CuAg5Sn2 (Pmm2): finding the strain along [100] under uniaxial stress that gives a target volume per atom

This section finds the strain along [100] under uniaxial stress that gives CuAg5Sn2 (Pmm2) a volume per atom of 18.153 Å³, within 0.010 Å³. All runs used PET-MAD-S 1.6 as implemented in UPET. Only -2.4, -1.2, 0, +1.2 and +2.4 % are available as settings for the runs.

Starting at +2.4 %, we obtain 18.206 Å³. It is known that stretching a crystal usually gives it more volume. The result so far was too high, so the next setting was 0 %. This gave 18.091 Å³. A straight line through the last two runs points to about +1.3 %. The run at +1.2 %, the nearest setting, gives 18.147 Å³. This is within the tolerance, and the search ends.